# The biaxial strain in the (100) plane at which Ba2HfTiO6 (Amm2) reaches a target minimum direct gap

At which biaxial strain in the (100) plane does the minimum direct gap of Ba2HfTiO6 (Amm2) come to 2.949 eV? We accept results within 0.010 eV. The calculations use PBE in Quantum ESPRESSO. The crystal structures were relaxed with PBEsol before these calculations. The runs are limited to -1.5, -1, -0.5 and 0 %.

We begin with a run at 0 %. It gives 3.110 eV. The search started at one end of the range, and the result was too high. That leaves only the settings on one side. I chose -0.5 % for the next run. The result was 3.028 eV. The last two runs give a linear estimate of about -0.98 %. The nearest available setting is -1 %. It gives 2.946 eV. This is within the tolerance, and the search is finished.